## Screening crystals of space group Pmm2 that contain sulfur for a target volume per atom

10 crystals of space group Pmm2 that contain sulfur are candidates. Goal: volume per atom 18.53 Å³ within 0.04 Å³. The volume per atom of each is computed in turn with r2SCAN+D3(BJ) in VASP. The mean atomic mass of each candidate is already known:

\begin{tabular}{lr}
\hline
candidate & mean atomic mass (u) \\
\hline
TaMo3S8 & 60.4 \\
Ta2VMoS8 & 63.8 \\
V2ReWS8 & 60.7 \\
NbReWMoS8 & 67.9 \\
NbMo3S8 & 53.1 \\
TaWSn2S8 & 71.6 \\
Ta2ReMoS8 & 75.0 \\
VMo3S8 & 49.6 \\
NbVReWS8 & 64.2 \\
WMo3Se2S6 & 68.5 \\
\hline
\end{tabular}

Earlier results for crystals of space group Pmm2 that contain sulfur show that those with a higher mean atomic mass mostly have a larger volume per atom. This guides the choice of candidates. The first candidate is NbVReWS8, with a volume per atom of 17.78 Å³. Below target. WMo3Se2S6, whose mean atomic mass is higher at 68.5 u, gives 18.55 Å³. This crystal satisfies the search for 18.53 Å³. Total: two runs.